Finding the biaxial strain in the (001) plane that gives LaIrSi3 (I4mm) the strain normal to the plane I want

The aim is to locate the biaxial strain in the (001) plane for which the strain normal to the plane of LaIrSi3 (I4mm) comes to 0.61 % within 0.10 %, using PET-OMat-S in UPET. We can run the calculation at -2, -1, +1 and +2 % and at no other setting.

The first run, at +1 %, gives -0.85 %.

At this point the result is too low. We know that a crystal that is stretched in a plane usually gets thinner across it, so the search moves to -1 %, and that run gives 0.65 %.

That is within the tolerance of the target, so the search stops here.

An interpolation between the calculated points places exactly 0.61 % at about -0.95 %.